Runs with PBEsol in the unnamed plane-wave code are used to find the strain along [0001] under uniaxial stress at which LaAuGe (P6_3mc) has a density of 9.771 g/cm³, to within 0.006 g/cm³. Calculations are available only at the following settings: -0.8, 0, +0.8 and +1.6 %.

At +0.8 %, the first run yields 9.807 g/cm³. It is known that stretching a crystal usually lowers its density. With the current value too high, the next run therefore uses +1.6 % and returns 9.770 g/cm³. That is close enough to 9.771 g/cm³, and no further runs are made. In total two runs were needed. Interpolated between the runs, the setting for exactly 9.771 g/cm³ is about +1.578 %.